Among 11 crystals of space group P-3m1, one with a formation energy of -0.934 eV/atom, within 0.060 eV/atom, is sought. The formation energy is calculated for one candidate after another with PBE in VASP. Known values of the mean atomic mass are given for all candidates in the following table.

```
candidate   mean atomic mass (u)
LiZnSn2                    77.44
EuCd2As2                  105.32
Hg2PbSe2S                 133.06
V7Pt18Ir3                 158.74
CrRe2                     141.47
HfTaVC3                    74.40
Hf2Ta                     179.31
ZrCrN2                     42.81
InTl2CuCl6                 79.98
LaLuO3                     72.38
ScNiAu2O4                  70.20
```

Earlier results for crystals of space group P-3m1 indicate that a higher mean atomic mass mostly comes with a higher formation energy, and the candidates are chosen with this in mind. For V7Pt18Ir3, taken first, the formation energy is found to be -0.427 eV/atom. The value lies above the target. The next candidate, Hg2PbSe2S, has a lower mean atomic mass (133.06 u) and yields -0.171 eV/atom. Against the rule of thumb, the result for Hg2PbSe2S lies further from the target, so other factors besides the mean atomic mass must play a role. The search continues. As the value is too high, EuCd2As2 is calculated next, its mean atomic mass being lower at 105.32 u. The result is -0.633 eV/atom. Linear estimation from the last two results gives a mean atomic mass of about 87.25 u. The nearest remaining candidate, InTl2CuCl6 (79.98 u), is calculated and gives -0.931 eV/atom. The target value of -0.934 eV/atom is reached with this crystal, after four runs in total.